The aim is to find the biaxial strain in the (001) plane that brings the mean nearest-neighbour distance of LiCl (rock salt) to 2.5128 Å, within 0.0030 Å. Each run is a PBEsol calculation in VASP. For reference, the available settings are 0, +1.2, +2.4 and +3.6 %, and no others.

The first run, at 0 %, gives 2.5304 Å. A value above the target at the outermost setting leaves settings on one side only. The next, +1.2 %, yields 2.5112 Å. The result meets the target within the tolerance, which ends the search after two runs.